Selecting from crystals of space group P2_1/c by mean nearest-neighbour distance

This search asks which of 12 crystals of space group P2_1/c has a mean nearest-neighbour distance of 1.93 Å, within 0.03 Å. We calculate the mean nearest-neighbour distance with PET-MAD-S 1.6 in UPET, one candidate at a time.

Below, we list the mean atomic mass that is already known for each candidate.

\begin{tabular}{lr}
\hline
candidate & mean atomic mass (u) \\
\hline
TiO2 & 26.62 \\
AlWO4 & 45.80 \\
ZrS2 & 51.78 \\
LaAs2 & 96.25 \\
BeAgN & 43.63 \\
TiSiGe & 49.53 \\
HfO2 & 70.16 \\
La2CdSnO6 & 60.49 \\
ZrSe2 & 83.06 \\
ZrO2 & 41.07 \\
LiScN2Cl2 & 25.14 \\
FeAsS & 54.28 \\
\hline
\end{tabular}

Among crystals of space group P2_1/c, a higher mean atomic mass mostly goes with a larger mean nearest-neighbour distance, according to earlier results. The search uses this to pick candidates.

1. La2CdSnO6 comes first and gives a mean nearest-neighbour distance of 2.15 Å.
2. Too high, so we choose AlWO4, whose mean atomic mass is lower at 45.80 u. Its result is 1.91 Å.

That matches the target of 1.93 Å within the tolerance, and the search ends after two runs.